## Finding the biaxial strain in its plane that gives ZrTiPtS6 (single layer) a target minimum direct gap

This search looks for the biaxial strain in its plane that brings the minimum direct gap of ZrTiPtS6 (single layer) to 2.13 eV within 0.01 eV, using GPAW with GLLB-SC. Structure relaxation was done in an earlier step, using r2SCAN. The set of settings that can be run is fixed to 0, +0.75, +1.5 and +3 %.

Running at 0 % first, we obtain 1.95 eV. With the first run at the end of the range already too low, every remaining candidate lies on one side. The workflow picks +1.5 % and obtains 2.05 eV. Drawing a straight line through the last two points puts the target near +2.70 %. We run at +3 %, the closest setting we can use, and get 2.13 eV. This meets the target within the tolerance. The search took three runs in total.